## Target band gap for KMgF3 (cubic perovskite), varying the share of Mg replaced by Cd

The question is at which share of Mg replaced by Cd the band gap of KMgF3 (cubic perovskite) comes to 6.37 eV, within 0.20 eV. It is settled by r2SCAN calculations run in GPAW 26.7.0. The settings open to us are limited to 0, 33.3, 66.7 and 100 %.

A first calculation at 0 % yields 8.28 eV. The first run used an extreme setting and gave a value that is too high, so only settings on one side remain. Next is 33.3 %, which gives 6.27 eV. This is within the tolerance, so the search ends.